At what biaxial strain in the (100) plane does the band gap of Al2GaInO6 (Cm) reach 2.78 eV, to within 0.02 eV? This question is addressed here by calculations with PBEsol in VASP 6.6.1. The set of settings at which calculations were possible is limited to 0, +1.5, +3 and +4.5 %.

A first run is made at +3 %, giving 2.54 eV.
This value is too low. Since a single run does not indicate in which direction to proceed, a second calculation is made at 0 %, which yields 2.79 eV.
Since this agrees with the target of 2.78 eV to within the tolerance, the search concludes after two runs.